Among 10 crystals of three elements, I looked for one with an elastic constant C33 of 488 GPa, within 20 GPa. I calculated the elastic constant C33 with PET-MAD-S 1.6 in UPET 0.3.1, one candidate at a time. Here are the candidates with their mean nearest-neighbour distance, as found in earlier calculations:

```
candidate         mean nearest-neighbour distance (Å)
YIn2N3 (P-3m1)                                 2.3570
Au4BrN (I-4m2)                                 2.2254
Al3Sb2As (P3m1)                                2.5696
HfSi5N8 (I-4)                                  1.7536
Al2SbP3 (P3m1)                                 2.4034
LiBiF6 (R-3)                                   2.0118
TaMoC2 (P-6)                                   2.1095
Ge2PbSe3 (P-3m1)                               2.8803
Pb2SbBr (P3m1)                                 3.1256
TaSi4C5 (P3m1)                                 1.9108
```

I chose candidates using a trend from earlier results for crystals of three elements. Within this group, a larger mean nearest-neighbour distance is mostly accompanied by a lower elastic constant C33. I started with Pb2SbBr, whose elastic constant C33 came out as 36 GPa. Since the result was too low, the next candidate needed a smaller mean nearest-neighbour distance. I chose Au4BrN, with 2.2254 Å, and got 129 GPa. The result was below the target, so the next run was TaSi4C5, with its smaller mean nearest-neighbour distance of 1.9108 Å. It gave 485 GPa. This crystal is the one I was looking for, so the search ends here.